To find out at which biaxial strain in the (001) plane the band gap of HfO2 (P4_2/nmc) equals 4.002 eV within 0.040 eV, a series of PBE runs was made in GPAW 26.7.0. Keep in mind that results exist only at 0, +1.5, +3 and +4.5 %.

The first run, at +4.5 %, gives 3.719 eV.

At the end of the range, the first run gave a value that is too low. That leaves settings on one side only. Next is +1.5 %, which gives 4.316 eV.

Drawing a straight line through the last two results puts the target near +3.1 %. The nearest setting we can use is +3 %, with a result of 4.011 eV.

That result is within the tolerance, which ends the search.